# Selecting from crystals of two elements by Debye temperature

Among 12 crystals of two elements, we look for one whose Debye temperature equals 229.61 K to within 20.00 K. The Debye temperature is calculated with r2SCAN+D4 in VASP 6.6.1, one candidate after another. The mean atomic mass of each candidate is known beforehand and is listed below.

| candidate | structure | mean atomic mass (u) |
|---|---|---|
| LaBi | rock salt | 174 |
| InN | zinc blende | 64 |
| CdS | rock salt | 72 |
| AlP | zinc blende | 29 |
| ZnSe | zinc blende | 72 |
| BeO | zinc blende | 13 |
| ZnTe | zinc blende | 96 |
| GaBi | zinc blende | 139 |
| MgS | zinc blende | 28 |
| Ga2Au | antifluorite | 112 |
| LaSb | rock salt | 130 |
| BeSe | zinc blende | 44 |

Within crystals of two elements, earlier results show that a lower Debye temperature is mostly found together with a higher mean atomic mass, and we let this guide the choice.

The first candidate is GaBi, and the calculation gives a Debye temperature of 187.28 K.

Since the value is too low, the search turns to a lower mean atomic mass, choosing LaSb (130 u). It gives 234.85 K.

This crystal thus meets the target of 229.61 K within the tolerance, and the search is complete after two runs.